# Identification of a crystal with a given maximum zone-centre phonon frequency without LO shift among crystals of space group P-3m1

Among 11 crystals of space group P-3m1, one with a maximum zone-centre phonon frequency without LO shift of 281.0 cm⁻¹, within 20.0 cm⁻¹, was sought. The maximum zone-centre phonon frequency without LO shift was calculated for one candidate at a time with the unnamed code at the r2SCAN level. The table below gives the bulk modulus of each candidate, as obtained in earlier calculations.

```
candidate  bulk modulus (GPa)
Ag3Br2Cl                   47
ScAlAg2O4                 150
Mg3P2                      66
SrAl2Ga2                   48
Sc5InN6                   209
Hf2CO                     220
ScGaCu2O4                 159
Ta2NbC3                   329
InBi2N3                   148
ZrNbC2                    269
Nb4Al2CN                  197
```

Among crystals of space group P-3m1, a higher bulk modulus has mostly been found together with a higher maximum zone-centre phonon frequency without LO shift in earlier results. The choice of the next candidate is guided by this.

1. Mg3P2 was calculated first, yielding a maximum zone-centre phonon frequency without LO shift of 344.8 cm⁻¹.
2. The value exceeds the target. Accordingly, Ag3Br2Cl, whose bulk modulus is lower at 47 GPa, was calculated next and yielded 168.3 cm⁻¹.
3. A linear estimate from the last two results placed the target at a bulk modulus of about 59 GPa. The nearest candidate left was SrAl2Ga2 (48 GPa), which gave 253.2 cm⁻¹.

The search was stopped after three runs. As follows from the results collected and the rule applied, the wanted crystal should have a bulk modulus between 48 GPa and 66 GPa. No candidate in this interval remains to be tried. Of the values obtained, 253.2 cm⁻¹ for SrAl2Ga2 came closest to 281.0 cm⁻¹.